Finding the biaxial strain in the (001) plane that gives GaInH6N2F6 (Cm) a chosen density

We want the density of GaInH6N2F6 (Cm) to come to 3.331 g/cm³, give or take 0.008 g/cm³, by changing the biaxial strain in the (001) plane. Each run is a calculation with PET-OMat-S+D3(BJ) in UPET. Only the following settings are available for runs: -2, -1, 0, +1 and +2 %.

The first run, at 0 %, gives 3.404 g/cm³.

Our current result is too high. We know that stretching a crystal usually lowers its density, and this tells us to move to +2 %. There the value is 3.327 g/cm³. This result is close enough to the target of 3.331 g/cm³, and we stop here after two runs.